The electronic permittivity across crystals with the zinc-blende structure and the crystal closest to a target

We search 8 crystals with the zinc-blende structure for an electronic permittivity of 6.97, within 0.20, calculating one candidate after another with PBEsol in Quantum ESPRESSO. Structure relaxation was done first, with PBE, and the values here build on those structures. Earlier calculations give the band gap of each candidate. The table below lists them.

| candidate | band gap (eV) |
|---|---|
| MgTe | 2.217 |
| AlN | 3.170 |
| BN | 4.276 |
| ScN | 2.356 |
| MgSe | 2.403 |
| GaP | 1.496 |
| AlAs | 1.389 |
| AlP | 1.489 |

In earlier results for crystals with the zinc-blende structure, the electronic permittivity was mostly lower where the band gap was larger. This tells us which candidate to try next.

The first calculation, for GaP, gives an electronic permittivity of 10.97.

Above the target, so a larger band gap is next: AlN with 3.170 eV. Result: 4.68.

Fit a straight line to the last two results and the target falls at a band gap of roughly 2.561 eV. We take MgSe, with 2.403 eV, and get 4.78.

That is too low, so the next pick has a smaller band gap: MgTe, at 2.217 eV. It gives 5.64.

After four runs, the picture is this: the rule points to a band gap somewhere from 1.496 eV to 2.217 eV, and we have no untried candidate inside that range. The nearest result came from MgTe, with 5.64.